Goal: a Young's modulus of 179 GPa ± 10 GPa among 12 crystals of three elements. Candidates are calculated one by one (PBEsol+U, VASP 6.6.1). The table lists the volume per atom of every candidate, as known from earlier calculations.

<table>
<tr><th>candidate</th><th>volume per atom (Å³)</th></tr>
<tr><td>FeSbI (Pmn2_1)</td><td>21.5</td></tr>
<tr><td>PbTiO3 (cubic perovskite)</td><td>12.3</td></tr>
<tr><td>FeAsI (Pmn2_1)</td><td>19.0</td></tr>
<tr><td>ScNiBi (half-Heusler)</td><td>19.1</td></tr>
<tr><td>SiGeO4 (Cmmm)</td><td>8.7</td></tr>
<tr><td>Cd2SeO (P-4m2)</td><td>21.1</td></tr>
<tr><td>CuAgSe (Cmcm)</td><td>19.2</td></tr>
<tr><td>TiSiO4 (I-4m2)</td><td>10.3</td></tr>
<tr><td>ScNiP (half-Heusler)</td><td>14.4</td></tr>
<tr><td>HgZnTe2 (P-4m2)</td><td>30.9</td></tr>
<tr><td>GeSnO4 (Cmmm)</td><td>10.9</td></tr>
<tr><td>TiGeO4 (Cmmm)</td><td>10.2</td></tr>
</table>

Among crystals of three elements, a larger volume per atom has mostly gone with a lower Young's modulus in earlier results, and the choice follows this.

1. The first candidate is Cd2SeO, with a Young's modulus of 38 GPa.
2. The result is too low. PbTiO3, with the smaller volume per atom of 12.3 Å³, follows and gives 252 GPa.
3. A linear estimate places the target near a volume per atom of 15.3 Å³. Of the remaining candidates, ScNiP (14.4 Å³) is closest and yields 195 GPa.
4. The result is too high. FeAsI, with the larger volume per atom of 19.0 Å³, follows and gives 155 GPa.

After four runs, the search ends without a match for 179 GPa. By the results and the guiding rule, the volume per atom should fall between 14.4 Å³ and 19.0 Å³. No untried candidate has a volume per atom there. The nearest result was that of ScNiP, at 195 GPa.